Finding the biaxial strain in the (110) plane that gives Cu2ZnSnSe4 (I-4) a wanted density

The aim is to find the biaxial strain in the (110) plane at which Cu2ZnSnSe4 (I-4) has a density of 5.602 g/cm³, to within 0.007 g/cm³. Runs are made with PET-OMat-S+D3(BJ) in UPET 0.3.1. The available settings are 0, +0.75, +1.5 and +2.25 %. Runs at other values are not possible.

A first calculation at 0 % gives 5.693 g/cm³. The value so far is too high. Since stretching a crystal usually lowers its density, the next setting should lie on the side that corrects this, so the next run uses +1.5 %. It gives 5.597 g/cm³.

That is close enough to the target 5.602 g/cm³, and the search ends after two runs. Exactly 5.602 g/cm³ would correspond to about +1.422 %, interpolated between the runs.